Calculations with PET-OMAD-S in UPET determine at which share of Te replaced by S the lattice parameter a of CdCu2SnTe4 (I-42m) comes to 7.82 Å within 0.05 Å. The available settings are limited to 0, 12.5, 50, 75 and 100 %.

We start at 0 % and obtain 8.78 Å. Because the first run already sits at the end of the available range and its result is too high, the search continues on the one remaining side with 12.5 %, which yields 8.65 Å. A linear estimate from the last two runs places the target near 92 %. We run the closest available setting, 100 %, and obtain 7.82 Å. This lies within the tolerance of the target, and the search ends here.

The table that follows gives each run described above, in chronological order.

| share replaced (%) | a (Å) |
|---|---|
| 0 | 8.78 |
| 12.5 | 8.65 |
| 100 | 7.82 |